The aim is to find, by calculation with LDA in Quantum ESPRESSO, the biaxial strain in the (0001) plane for which the in-plane stress of MoTe2 (P6_3/mmc) equals 3.09 GPa within 0.30 GPa. Calculations are available at -2, -1, +1 and +2 % and at no other settings.

Starting at -2 % gives a value of -3.52 GPa. With the current result too low, the next step follows from the fact that more stretching needs more tensile stress. That step is -1 %, and its value is -1.68 GPa. A linear estimate from the last two results puts the target near +1.6 %. The closest setting that can be used is +2 %, where the result is 3.11 GPa. The target of 3.09 GPa is thereby met within the tolerance, after three runs in all.